Using PBEsol in VASP 6.6.1, we calculate the Grüneisen parameter of 12 crystals of space group P-43m that contain sulfur one by one until one comes within 0.020 of 0.363. For each candidate, the formation energy is already known from earlier calculations:

| candidate | formation energy (eV/atom) |
|---|---|
| Zn3BeS4 | −0.869 |
| Zn4SeS3 | −0.770 |
| CdHg3S4 | −0.283 |
| Zn4TeS3 | −0.660 |
| Mg3ZnS4 | −1.252 |
| Cd3HgS4 | −0.506 |
| Cd4Te3S | −0.413 |
| K5Na3S4 | −1.027 |
| NbCu3S4 | −0.628 |
| Zn4Se3S | −0.696 |
| Cd4SeS3 | −0.600 |
| Cd4Se3S | −0.571 |

Earlier results for crystals of space group P-43m that contain sulfur show that those with a higher formation energy mostly have a smaller Grüneisen parameter. We use that to pick the next candidate. Starting with NbCu3S4, we get 0.853. Too high, so the next candidate should have a higher formation energy. We take Cd4Te3S (−0.413 eV/atom) and get 0.543. From the last two results, a straight line suggests a formation energy of about −0.288 eV/atom. Among the remaining crystals, CdHg3S4 with −0.283 eV/atom is closest. It gives 0.350. So this crystal matches within the tolerance, and the search stops here.